Among 11 sheets that contain niobium, we look for a work function of 7.67 eV, allowing a tolerance of 0.09 eV. The work function is computed with optB88-vdW in CP2K, one candidate at a time.

The table below lists the mean nearest-neighbour distance of the candidates, as obtained in earlier calculations.

```
candidate	form	mean nearest-neighbour distance (Å)
NbSnSe4	single layer	2.660
NbMoS4	single layer	2.441
NbWS4	single layer	2.435
TaNbS4	single layer	2.480
NbMoO4	single layer	2.055
Nb2PdS6	2 layers	2.432
NbSe2	single layer	2.628
NbS2	2 layers	2.489
NbPtSnSe5S	single layer	2.563
NbMo3O8	single layer	2.048
ZrNbTe2S2	2 layers	2.630
```

Among sheets that contain niobium, a larger mean nearest-neighbour distance has mostly gone together with a smaller work function in earlier results, and the choice of candidates is guided by this.

Starting with Nb2PdS6, we obtain a work function of 5.90 eV.

The value falls short of the target, so we turn to a smaller mean nearest-neighbour distance and calculate NbMo3O8 (2.048 Å), which yields 7.71 eV.

The search thus ends with this crystal, which meets the target within the tolerance.